For SiGe (R3m), we search for the biaxial strain in the (0001) plane that gives a volume per atom of 22.4 Å³ within 0.1 Å³, calculating each setting with PBE in CP2K 2026.2. Keep in mind that calculations are available only at 0, +0.8, +1.6 and +2.4 %, so the answer has to be one of these settings.

We start at 0 % and obtain 22.1 Å³. So far the result is too low. Recall that stretching a crystal usually gives it more volume. Following that, we try +1.6 % next and obtain 22.7 Å³. From the last two runs, a linear estimate gives roughly +0.80 %. The closest available choice is +0.8 %, where we find 22.4 Å³. This meets the target of 22.4 Å³ within the tolerance, so no further runs are needed.